Here the question is which of 13 point defects in crystals that contain hafnium gives a change in volume per atom of 0.738 %. A deviation of 0.080 % is allowed. The change in volume per atom is calculated candidate by candidate, using PBE+D3(BJ) in VASP 6.6.1.

For each candidate, the distance to the site's neighbours has already been calculated. The values are collected below.

```
candidate   crystal structure                      defect  mean distance to neighbours (Å)
ZrHf3S8                  C2/m                    6.25% Br                             2.76
HfWTe2S2                P-6m2  As-doped, cell of 24 atoms                             2.54
Zr2HfSe6                P-3m1  Bi-doped, cell of 36 atoms                             2.83
HfTi4Se7S3               P3m1                     16.7% P                             2.46
Hf4Se7S                    Cm  Te-doped, cell of 24 atoms                             2.88
ZrHfSnS6                 P3m1  Se-doped, cell of 36 atoms                             2.68
Hf4TeSe7                   Pm                    7.14% Bi                             3.02
Hf2SnS6                 P-3m1  Cl-doped, cell of 36 atoms                             2.65
ZrHfSnSe6                P3m1  Te-doped, cell of 36 atoms                             2.87
HfNbS4                  P-3m1  Ta-doped, cell of 24 atoms                             2.48
Hf3Te2Se4               P-3m1  Br-doped, cell of 36 atoms                             2.75
HfTiTe2Se2               P2/m  Br-doped, cell of 24 atoms                             2.76
Hf3ReS8                 P-6m2  In-doped, cell of 36 atoms                             2.64
```

The choice is guided by earlier results. In point defects in crystals that contain hafnium, the distance to the site's neighbours and the change in volume per atom mostly rise together. A larger distance to the site's neighbours points to a larger change in volume per atom. The first candidate is Te-doped ZrHfSnSe6. Its change in volume per atom comes out at 0.950 %. The value is too high. The next crystal, ZrHf3S8 with 6.25% Br, has a smaller distance to the site's neighbours: 2.76 Å. It gives 0.831 %. A straight line through the last two results puts the target at a distance to the site's neighbours of about 2.67 Å. Among the crystals left, Se-doped ZrHfSnS6 comes nearest, at 2.68 Å. It gives 0.746 %. That is close enough to 0.738 %. So this crystal is the answer. It took three runs.